At which strain along [110] under uniaxial stress does the mean nearest-neighbour distance of ZnSe (zinc blende) reach 2.4904 Å, within 0.0002 Å? We answer this with calculations using MACE-MPA-0 in MACE. The available settings are -2.4, -1.2, 0, +1.2 and +2.4 %, and runs can only be done at these values.

We start at 0 % and get 2.4891 Å. The current result is too low. We can use what we know, namely that stretching a crystal usually moves its atoms apart, to pick +2.4 % as the next setting. It gives 2.4903 Å. Good, that lies within the tolerance of the target value. The search ends here.